## A target electron affinity among films that contain tellurium

Calculations with RPBE in VASP are run on one candidate at a time to find which of 9 films that contain tellurium has an electron affinity of 3.642 eV, within 0.020 eV. All structures were relaxed with PBE before these calculations. The table sets out the band gap of every candidate, as known from earlier calculations.

| candidate | crystal structure | film | band gap (eV) |
|---|---|---|---|
| Zn2Cd2Hg2Te3Se3(010) | – | 9 Å, Se at the surface | 0.9 |
| CdTe(110) | zinc blende | 7.0 Å | 1.6 |
| Na2Bi2TeS3(010) | Cm | 10.4 Å | 1.0 |
| Pb2TeSe(11-20) | R-3m | 9.0 Å | 1.1 |
| Cd2TeSe(11-20) | P3m1 | 4.5 Å | 2.2 |
| ZnCdHgTe3(010) | – | 9 Å, Te at the surface | 1.1 |
| Ge2BiSbTe5(010) | Cm | 12.3 Å | 0.7 |
| PbTe(001) | rock salt | 13.1 Å | 1.2 |
| GeTe(11-20) | R3m | 8.4 Å | 0.7 |

For films that contain tellurium, earlier data link a larger band gap to a smaller electron affinity in most cases, and this steers the selection. The search starts with ZnCdHgTe3(010), which gives 3.925 eV. The last result is too high, so a crystal with a larger band gap comes next: CdTe(110), at 1.6 eV. It gives 3.652 eV. That matches the target of 3.642 eV within the tolerance, so this is the crystal looked for, found after two runs.